For Nb2CN (R-3m), the question is which thickness of a film with (11-20) faces gives a work function of 3.814 eV within 0.009 eV. It is answered with PBEsol calculations, run in VASP. Runs are possible at 4.7, 6.3, 7.8 and 9.4 Å, and not at any setting in between.

A first run is made at 6.3 Å. It gives 3.850 eV.

The value is too high, but one run alone does not show the direction. A run at 4.7 Å follows and gives 4.021 eV.

The result moved further from the target, so the next setting is 9.4 Å, on the other side. It gives 3.789 eV.

With the target between the results at 6.3 Å and 9.4 Å, the next setting is 7.8 Å, inside that range. The result is 3.811 eV.

Since this falls within the tolerance, the search is complete after four runs.

The runs described so far are gathered below, listed in the order in which they were performed.

<table>
<tr><th>thickness (Å)</th><th>work function (eV)</th></tr>
<tr><td>6.3</td><td>3.850</td></tr>
<tr><td>4.7</td><td>4.021</td></tr>
<tr><td>9.4</td><td>3.789</td></tr>
<tr><td>7.8</td><td>3.811</td></tr>
</table>